From 17 crystals of space group Cmmm that contain rhodium, find one with a formation energy of 0.20 eV/atom, to within 0.04 eV/atom. Candidates are calculated singly with PBEsol in VASP. From earlier calculations, the candidates have the mean nearest-neighbour distances shown in the table.

```
candidate      mean nearest-neighbour distance (Å)
Ag3Rh                                         2.76
YNi2Rh3                                       2.54
Al8CoCuRh2Ru4                                 2.53
RhIrO4                                        1.95
Al4CuRh                                       2.52
Ti2Al2CoNiRh2                                 2.55
Al8CoRh2IrRu4                                 2.55
Pt3Rh                                         2.75
Al3RhRu2                                      2.57
RhIr3O8                                       1.95
CoRh3                                         2.53
AuRh3                                         2.72
Al8Ni5Cu2Rh                                   2.50
Al8CoNiRh2Ru4                                 2.53
Cu3Rh                                         2.56
RhMoS2O2                                      2.12
Al6NiRh2Ru3                                   2.55
```

Among crystals of space group Cmmm that contain rhodium, a larger mean nearest-neighbour distance has mostly gone with a higher formation energy in earlier results, so the search uses this as a guide. Starting with Pt3Rh, the result is 0.00 eV/atom. Too low. Next is Ag3Rh, chosen for its larger mean nearest-neighbour distance of 2.76 Å, and it gives 0.18 eV/atom. This is the crystal that was looked for, so the search ends here.